### Screening crystals of three elements for a specified longitudinal speed of sound

Exercise: which of 10 crystals of three elements has a longitudinal speed of sound of 6.790 km/s, within 0.100 km/s? The longitudinal speed of sound is calculated with PET-OMAD-S in UPET 0.3.1, one candidate at a time.

The candidates, with their known mean atomic mass:

\begin{tabular}{lrr}
\hline
candidate & structure & mean atomic mass (u) \\
\hline
ZrVSi2 & Pmmm & 49.58 \\
HfSnO4 & I4\_1md & 60.20 \\
KInTe2 & I4/mcm & 102.28 \\
MgCd7Si4 & P-43m & 76.96 \\
NbPt2Si3 & Pmc2\_1 & 94.55 \\
Rb4BrCl3 & Pm-3m & 66.02 \\
ZnCO3 & R-3c & 25.08 \\
AlCuAg & half-Heusler & 66.13 \\
LiIn2Pd & Heusler & 85.75 \\
Hf2TiC3 & P-3m1 & 73.48 \\
\hline
\end{tabular}

Earlier results for crystals of three elements show that a higher mean atomic mass mostly goes with a lower longitudinal speed of sound. This guides the choice. Calculating MgCd7Si4 first yields a longitudinal speed of sound of 3.811 km/s. This is too low, so a crystal with a lower mean atomic mass comes next: ZnCO3, with a mean atomic mass of 25.08 u. It gives 6.765 km/s. The search ends here: this crystal is the one sought, after two runs.